Selecting from crystals of space group P4mm by maximum atomic spin moment

We searched 10 crystals of space group P4mm for one with a maximum atomic spin moment of 0.723 μB, within 0.100 μB. Each candidate was calculated in turn with PBEsol in VASP 6.6.1. We took the structures from earlier relaxations with PBE.

For each candidate, the density of states near the Fermi level is known from earlier calculations, as shown in the following table.

| candidate | DOS within 0.2 eV of the Fermi level (states/eV per atom) |
|---|---|
| Fe2Co2Au3Pt | 0.614 |
| Fe2Co2Ni3Pt | 0.727 |
| ZrMnInAu | 0.788 |
| BaYFeCuO5 | 0.213 |
| Sc2V2SiGe | 0.974 |
| CeTi2Si2Sb | 1.810 |
| FeCo3Ni3Pt | 1.160 |
| MnAlCoCu | 0.482 |
| Mn2Pt3Ir3B2 | 0.495 |
| Ga2Fe3Co3C | 0.716 |

For crystals of space group P4mm, earlier results show that the maximum atomic spin moment is mostly smaller where the density of states near the Fermi level is higher. The search made use of this. The first calculation, for MnAlCoCu, gives 3.349 μB. The value is too high. The next candidate, FeCo3Ni3Pt, has a higher density of states near the Fermi level of 1.160 states/eV per atom and gives 2.727 μB. To lower the result, we chose CeTi2Si2Sb, whose density of states near the Fermi level is higher (1.810 states/eV per atom). This gives 0.576 μB. The search ends here with no result. The density of states near the Fermi level sought lies between 1.160 states/eV per atom and 1.810 states/eV per atom, as follows from the computed values and the search rule. None of the uncomputed candidates falls in this window. The closest result remains that of CeTi2Si2Sb, at 0.576 μB, against a target of 0.723 μB.